## The in-plane Young's modulus of single layers and the choice of one crystal to match a target

The target was an in-plane Young's modulus of 90 N/m, with a tolerance of 4 N/m, and the candidates were 11 single layers. Each run used LDA in GPAW and covered a single candidate.

Before the search, we gathered the mean nearest-neighbour distance of each candidate from earlier calculations:

```
candidate,mean nearest-neighbour distance (Å)
SnSb2Te2Se2,2.89
GeAs2Te3S,2.72
Sc2GeS4,2.47
WS2,2.38
MoSe2,2.50
TaTe2,2.76
PbSb2Te2Se2,2.91
WO2,2.01
SrSnI2F2,2.73
MoTe2,2.68
MoSeS,2.42
```

For single layers, earlier results indicated that a larger mean nearest-neighbour distance mostly went with a lower in-plane Young's modulus. We used this to choose among the candidates.

We began with Sc2GeS4 and obtained 131 N/m.

The last value exceeded the target, so MoTe2, with its larger mean nearest-neighbour distance of 2.68 Å, was calculated next, giving 92 N/m.

The value was close enough to 90 N/m, and the search stopped with this crystal.